## How the biaxial strain in the (010) plane can be chosen to give ZrTiH2 (Pmmm) a required density

Here the aim is to adjust the biaxial strain in the (010) plane until the density of ZrTiH2 (Pmmm) comes within 0.01 g/cm³ of 5.33 g/cm³. Each run is a calculation with PBEsol in SIESTA 5.4.2. In the present case, a calculation can be run at -2, -1, 0, +1 and +2 % only.

At 0 %, the calculated value is 5.22 g/cm³. The value so far is too low. We know that stretching a crystal usually lowers its density, so the next setting to try is -1 %. It gives 5.27 g/cm³. A linear estimate from the last two runs places the target near -2.2 %. The closest setting we can use is -2 %, and there the result is 5.33 g/cm³. Since this value is close enough to the target of 5.33 g/cm³, the search is complete. It took three runs.